### Determination of the pressure that gives TiNbCu3 (I4mm) a prescribed lattice parameter a

The aim is to establish the pressure for which the lattice parameter a of TiNbCu3 (I4mm) lies within 0.002 Å of 3.115 Å. To this end, runs at several settings were made with PET-OMat-S in UPET. It should be understood that results can be obtained solely at 0, 1.5, 3 and 4.5 GPa.

A first calculation at 0 GPa yields 3.126 Å. At this stage the result is too high. It is known that pressure usually shortens the lattice parameters, and the search therefore moves to 3 GPa, where the value is 3.104 Å.

A straight line through the last two runs reaches the target at about 1.5 GPa. The nearest available setting is 1.5 GPa, which gives 3.115 Å. The deviation from the target is within the tolerance, and the search ends here.